Selecting from crystals of space group I-4m2 by band gap

We look among 13 crystals of space group I-4m2 for one with a band gap of 0.989 eV, within 0.200 eV. The candidates are calculated one after the other with PBE0, using VASP. All structures had first been relaxed with r2SCAN, and the calculations were then done on them.

For each candidate we already know the mean atomic mass, as listed below.

| candidate | mean atomic mass (u) |
|---|---|
| In5As4P | 90.48 |
| Mg5SeS4 | 32.87 |
| In3P2N | 70.07 |
| Zn5SeS4 | 53.41 |
| ZrHfO4 | 55.62 |
| AlGa2N3 | 34.74 |
| Lu2H2C | 72.79 |
| Sc3Si2N3O4 | 24.75 |
| Al2GaSb2P | 66.36 |
| In5SbAs4 | 99.55 |
| Y2ScInN4 | 49.20 |
| Al3SbAs2 | 58.76 |
| Sc2AsPO8 | 26.98 |

Earlier results for crystals of space group I-4m2 show that those with a higher mean atomic mass mostly have a smaller band gap. This guides the choice of the next candidate. The search begins with ZrHfO4, for which the calculation gives 6.457 eV. The result is above the target. We therefore move to a higher mean atomic mass and take In5SbAs4 (99.55 u), which gives 0.496 eV. Assuming a straight line through the last two results gives an estimated mean atomic mass of 95.92 u. Of the candidates still open, In5As4P, with 90.48 u, is closest. It gives 0.830 eV. The result fits the target, so this is the crystal in question. In all, three runs were made.